## Notes on biaxial strain in its plane and the target effective electron mass of W2MoSe2S4 (single layer)

Target: an effective electron mass of 0.322 mₑ for W2MoSe2S4 (single layer), within 0.006 mₑ. To get there, the biaxial strain in its plane is changed and each run is calculated in GPAW 26.7.0 with PBEsol. Runs can be done only at 0, +1, +2 and +4 %.

First run at 0 %: 0.447 mₑ. First run used the outermost setting, and the value was too high. That leaves settings on one side only. Next: +1 %, which gives 0.386 mₑ. A straight line through the last two runs reaches the target at about +2.0 %. The nearest available setting is +2 %, which gives 0.355 mₑ. Drawing a straight line through the two latest results points to roughly +3.1 %. At +4 %, the nearest setting, the value is 0.324 mₑ. Target reached, and the search ends after four runs.